## A screen of crystals that contain nitrogen for a chosen maximum zone-centre phonon frequency without LO shift

This search looks among 13 crystals that contain nitrogen for one whose maximum zone-centre phonon frequency without LO shift equals 686 cm⁻¹, within 10 cm⁻¹. Candidates are calculated one after the other with PBEsol in VASP 6.6.1. Previous calculations have determined the mean nearest-neighbour distance of each candidate. These values are collected in the table below.

```
candidate          mean nearest-neighbour distance (Å)
Ti4AlSiN2 (P-6m2)                                 2.23
SiGe5N8 (I-4)                                     1.81
Sc4InN5 (I4/mmm)                                  2.22
YScAl2N4 (Pmm2)                                   2.10
Sc3AlInN5 (I4mm)                                  2.13
HfTiN (Pmn2_1)                                    2.12
YAlGa2N4 (Pm)                                     1.94
LuScInN3 (I4mm)                                   2.27
Sr2BrN (R-3m)                                     2.76
KN3 (P4/mmm)                                      1.62
Pt2IN (P-4m2)                                     2.21
ZnBeGe2N4 (I-4)                                   1.84
Zr2Hf2CN3 (P3m1)                                  2.26
```

In earlier results for crystals that contain nitrogen, the maximum zone-centre phonon frequency without LO shift mostly falls as the mean nearest-neighbour distance rises, so that a larger mean nearest-neighbour distance goes with a lower maximum zone-centre phonon frequency without LO shift. The candidates are chosen accordingly.

1. For the first candidate, SiGe5N8, the calculation gives 865 cm⁻¹.
2. To bring the value down, the next candidate should have a larger mean nearest-neighbour distance. The choice is ZnBeGe2N4, at 1.84 Å, which gives 746 cm⁻¹.
3. Since the value is too high, a candidate with a larger mean nearest-neighbour distance is chosen next. This is YAlGa2N4, whose mean nearest-neighbour distance is 1.94 Å, and its result is 772 cm⁻¹.
4. With YAlGa2N4, the result moved away from the target instead of toward it. The mean nearest-neighbour distance is a useful guide but not a complete one, and the search continues. Since the value is too high, a candidate with a larger mean nearest-neighbour distance is chosen next. This is HfTiN, whose mean nearest-neighbour distance is 2.12 Å, and its result is 603 cm⁻¹.
5. By a straight line through the two latest results, the target lies near a mean nearest-neighbour distance of 2.03 Å. So next is YScAl2N4, at 2.10 Å: 696 cm⁻¹.

That meets the target of 686 cm⁻¹ within the tolerance, and the search stops after five runs.